### Matching a required electron affinity within films that contain arsenic

The task in this entry is to find, among 8 films that contain arsenic, one whose electron affinity is 4.9 eV within 0.1 eV. Each candidate is calculated separately with PBEsol+D3(BJ) in GPAW. The structures used here had been relaxed beforehand with r2SCAN, not with the method of the calculations themselves.

I list the band gap of each candidate as found in earlier calculations.

```
candidate         crystal structure    film  band gap (eV)
Ga5As3P2(100)                  Imm2   5.9 Å           0.31
Ga2AsP(11-20)                   R3m   5.9 Å           0.34
InAs(11-20)                wurtzite   6.4 Å           1.04
AlGaInAs3(10-10)             P6_3mc  10.6 Å           0.82
Al2SbAs(11-20)                  R3m  10.5 Å           0.53
Ga2AsN(100)                  Pmn2_1   7.1 Å           1.27
Ga6As5P(010)                     Cm  11.9 Å           0.89
Ga5As4P(100)                   Imm2   4.0 Å           1.73
```

Earlier results for films that contain arsenic show that those with a larger band gap mostly have a smaller electron affinity, and I use this to guide the choice.

Beginning with Al2SbAs(11-20), I get 4.5 eV. The value falls short of the target. Next comes Ga5As3P2(100), with a smaller band gap of 0.31 eV, and it gives 4.9 eV. This crystal fits 4.9 eV, and it ends the search after two runs.